The task is to find, among 11 films with (110) faces, a crystal whose maximum atomic spin moment is 2.791 μB, with a tolerance of 0.100 μB. Each candidate is calculated in turn using PBEsol in GPAW. Before these calculations, the structures were relaxed with PBE. For each candidate, the density of states near the Fermi level is already known from previous calculations. These values are collected below.

```
candidate     crystal structure                     film  DOS within 0.2 eV of the Fermi level (states/eV per atom)
Mn2RuSi(110)              F-43m                    4.1 Å                                                       0.79
MnO(110)                      –   9 Å, Mn at the surface                                                       0.58
HfCoSi(110)                   –   8 Å, Co at the surface                                                       0.77
AlCoCu(110)        half-Heusler                    9.8 Å                                                       1.02
ZnFeNi2(110)                  –   8 Å, Fe at the surface                                                       0.71
Al2CoRh(110)             P4/mmm                    4.2 Å                                                       1.02
MnFe2Co(110)               P4mm                    4.0 Å                                                       1.08
Mn2CdO3(110)                  –   9 Å, Cd at the surface                                                       0.56
FeCo(110)             CsCl type                   10.0 Å                                                       0.76
NiPt(110)                     –  12 Å, Pt at the surface                                                       1.56
CoCu2(110)             fluorite                    5.9 Å                                                       1.55
```

The choice is guided by earlier results for films with (110) faces, in which those with a higher density of states near the Fermi level mostly have a smaller maximum atomic spin moment.

1. We start with HfCoSi(110). Its maximum atomic spin moment is 0.000 μB.
2. The result is below the target. We therefore move to a lower density of states near the Fermi level and take Mn2CdO3(110) (0.56 states/eV per atom), which gives 3.929 μB.
3. The last two results, taken on a straight line, point to a density of states near the Fermi level of about 0.62 states/eV per atom. We therefore take MnO(110), whose density of states near the Fermi level of 0.58 states/eV per atom is nearest, and obtain 4.230 μB.
4. Here the rule of thumb fails, as MnO(110) is further from the target. Since density of states near the Fermi level is not all that counts, we proceed with the search. As the result lies above the target, the next choice is FeCo(110), with a higher density of states near the Fermi level of 0.76 states/eV per atom. It gives 2.797 μB.

This crystal is therefore the one we were looking for, and no further candidates need checking.